### CsP2H5O8 (P-1): biaxial strain in the (100) plane required for a target minimum direct gap

Search over the biaxial strain in the (100) plane for CsP2H5O8 (P-1), target minimum direct gap 8.89 eV, tolerance 0.01 eV. Method G0W0@r2SCAN, program VASP. Geometries come from an earlier relaxation with r2SCAN. Settings that can be run are limited to -1.5, 0, +1.5 and +3 %.

Run 1, at 0 %, gives 8.95 eV. Above target. To find the direction, a second run at +3 %: 8.85 eV. A straight line through the last two runs reaches the target at about +1.8 %. Nearest available setting +1.5 %: 8.89 eV. The target was 8.89 eV, and this result is within tolerance. Done.

Each of the runs above appears in the following table, earliest first.

| strain (%) | minimum direct gap (eV) |
|---|---|
| 0 | 8.95 |
| 3 | 8.85 |
| 1.5 | 8.89 |